## CdSn3Pb2Te6 (P4/mmm): setting the volume per atom by strain along [110] under uniaxial stress

We want to know at what strain along [110] under uniaxial stress the volume per atom of CdSn3Pb2Te6 (P4/mmm) comes to 31.169 Å³, give or take 0.030 Å³. To find out, we run PBEsol in Quantum ESPRESSO. The available settings are -1, -0.5, 0, +0.5 and +1 %. Nothing in between can be computed.

Starting at 0 %, we obtain 31.034 Å³. A value that is too low has to be corrected, and because stretching a crystal usually gives it more volume, the correction means going to +0.5 %. That run gives 31.176 Å³.

At +0.5 % the value is 31.176 Å³, which is close enough to 31.169 Å³. This took two runs. For the record, interpolation between runs gives about +0.475 % for exactly 31.169 Å³.